We're looking through 13 crystals of space group P4mm for a phonon-limited resistivity at 300 K of 17.18 μΩ cm, with a tolerance of 1.00 μΩ cm. The phonon-limited resistivity at 300 K of each candidate is calculated with PBEsol in the unnamed plane-wave code as we go.

Earlier calculations have the Fermi velocity for all the candidates, listed below.

```
candidate  mean Fermi velocity (×10⁵ m/s)
TaAlCoNi                             3.67
TiTaAlW                              2.86
CoCu2Mo                              3.17
NiRuSi2                              2.56
PtRhMo2                              4.86
TiTaAlRh                             2.98
Pt2SiGe                              8.01
TaAlNiCu                             4.53
TiCoAg2                              3.38
NbAlCuRh                             4.05
TaCuW2                               3.89
TaAlCoRh                             4.26
TaAlCoIr                             4.60
```

Going by earlier results for crystals of space group P4mm, those whose Fermi velocity is higher mostly have a phonon-limited resistivity at 300 K that is lower. That steers the next pick.

Starting with NbAlCuRh, we get a phonon-limited resistivity at 300 K of 27.35 μΩ cm.

The result exceeds the target, and the search turns to a higher Fermi velocity. The choice is PtRhMo2, at 4.86 ×10⁵ m/s, which yields 12.55 μΩ cm.

A straight line through the last two results puts the target at a Fermi velocity of about 4.61 ×10⁵ m/s. Of the candidates left, TaAlCoIr is nearest, at 4.60 ×10⁵ m/s, and gives 15.85 μΩ cm.

Below the target. Next is TaAlNiCu, whose Fermi velocity is lower at 4.53 ×10⁵ m/s, giving 18.85 μΩ cm.

Between 4.53 ×10⁵ m/s and 4.60 ×10⁵ m/s: that's the Fermi velocity the wanted crystal should have, judging by the results and the rule we followed. Unfortunately, none of the untried candidates has a Fermi velocity in that interval, so there's nothing left to pick. Of the four runs we made, the one that got nearest was for TaAlCoIr, at 15.85 μΩ cm.